In this exercise, we search 11 films with (100) faces for one with an ionisation energy of 6.7 eV, to within 0.2 eV. Each candidate is calculated separately with PBEsol in GPAW.

The following table shows the mean nearest-neighbour distance for all candidates, known from earlier calculations.

| candidate | crystal structure | film | mean nearest-neighbour distance (Å) |
|---|---|---|---|
| YNbO4(100) | P2_1 | 5.1 Å | 1.963 |
| NbVBi2O8(100) | I-4m2 | 11.1 Å | 1.863 |
| Cd2TeSe(100) | Pmn2_1 | 8.9 Å | 2.635 |
| ZnCd2Te3(100) | I-4m2 | 4.5 Å | 2.652 |
| RbTlO(100) | P4/nmm | 10.2 Å | 2.283 |
| TaBiTe4(100) | Pmn2_1 | 7.7 Å | 2.707 |
| Si3Ge2C(100) | Imm2 | 3.6 Å | 1.989 |
| NaNO2(100) | Imm2 | 7.1 Å | 1.536 |
| HfSiO4(100) | P-42_1m | 6.7 Å | 1.711 |
| LiAgSe(100) | P2_1 | 4.1 Å | 2.507 |
| AlNO4(100) | P2_1 | 7.8 Å | 1.413 |

We pick candidates with one trend in mind. In earlier results for films with (100) faces, a larger mean nearest-neighbour distance mostly came with a lower ionisation energy. For NbVBi2O8(100), our first candidate, the calculation gives 7.2 eV. The value is too high, so we choose Si3Ge2C(100), which has a larger mean nearest-neighbour distance of 1.989 Å. The calculation gives 5.0 eV. A linear estimate gives a mean nearest-neighbour distance of about 1.892 Å for the target. The nearest remaining candidate is YNbO4(100) (1.963 Å), which gives 6.8 eV. The result is within the tolerance, and this crystal is the one the search was after.